Let us ask at what biaxial strain in the (100) plane the density of SnPb2O4 (P4_2/mbc) equals 7.687 g/cm³, allowing a tolerance of 0.010 g/cm³. The answer comes from calculations with PBE, made in VASP. Calculations are available only at the following settings: -2.4, -1.2, 0, +1.2 and +2.4 %.

The first run, at +2.4 %, gives 7.608 g/cm³.

The value so far is too low. Since stretching a crystal usually lowers its density, the next setting lies on the side that corrects this, and it is 0 %. It gives 7.685 g/cm³.

This lies within the tolerance of the target, so the search ends after two runs.